Here we look for a crystal with a minimum direct gap of 2.718 eV, within 0.080 eV, among 11 crystals that contain phosphorus. One candidate at a time is calculated with r2SCAN using VASP 6.6.1. The mean atomic mass of each candidate is already known, as listed in the table below.

| candidate | structure | mean atomic mass (u) |
|---|---|---|
| BPS4 | I-4 | 28.34 |
| B2AsP | Pm | 31.88 |
| GaBP2 | P-4m2 | 35.62 |
| Mg3P2 | Pn-3m | 26.97 |
| YPO4 | I4_1/amd | 30.65 |
| Ga4SbP3 | P6_3mc | 61.70 |
| Al4Sb3P | P-43m | 63.02 |
| Mg2PBr | P-6m2 | 39.87 |
| Al4SbAsP2 | R3m | 45.82 |
| CsCd4P3 | P4/mmm | 84.43 |
| HfP2S6 | Fdd2 | 48.09 |

Among crystals that contain phosphorus, those with a higher mean atomic mass have mostly shown a smaller minimum direct gap in earlier results. That rule guides the choice here. As a first try, Al4Sb3P gives 1.256 eV. This is too low, so a crystal with a lower mean atomic mass is taken next: HfP2S6, with 48.09 u. It gives 2.750 eV. This crystal matches the target, which ends the search after two runs.